Problem: which of 15 crystals that contain gold has a mean nearest-neighbour distance of 2.873 Å, within 0.020 Å? The mean nearest-neighbour distance is calculated with LDA in SIESTA 5.4.2, one candidate at a time.

The table gives the known mean atomic mass of the candidates:

| candidate | mean atomic mass (u) |
|---|---|
| AgAuSn2 (Imm2) | 135.56 |
| ZnAu (CsCl type) | 131.18 |
| AuBiNCl (R3m) | 113.85 |
| In3AuP2Te2 (P-4m2) | 107.32 |
| InAu6Sn (P4/mmm) | 176.92 |
| AlGaAu (half-Heusler) | 97.89 |
| Cu2AuCl3 (P3m1) | 71.74 |
| Li2GaAu (F-43m) | 70.14 |
| Au2SeO2 (I4/mmm) | 100.98 |
| LiAu2Sn2Pb (R3m) | 140.92 |
| Cs5RbAu2Ge8 (Pm) | 107.81 |
| LiInAuSn (F-43m) | 109.36 |
| InCu2Au (P4/mmm) | 109.72 |
| AgAu3PtIr (P4mm) | 181.01 |
| NaAuS (P6_3/mmc) | 84.01 |

Earlier results for crystals that contain gold show that those with a higher mean atomic mass mostly have a larger mean nearest-neighbour distance. This guides the choice of the next candidate.

First comes AlGaAu. Its mean nearest-neighbour distance is 2.597 Å.

That is too low, so a crystal with a higher mean atomic mass comes next: LiAu2Sn2Pb, with a mean atomic mass of 140.92 u. It gives 2.744 Å.

From the last two results, a linear estimate points to a mean atomic mass of about 178.68 u. Of the remaining crystals, InAu6Sn, at 176.92 u, is nearest. It gives 2.922 Å.

Result: no crystal found. From the results so far and the rule that guided the search, the wanted crystal should have a mean atomic mass between 140.92 u and 176.92 u, yet none of the untried candidates falls in that range. The closest result was that of InAu6Sn, with 2.922 Å.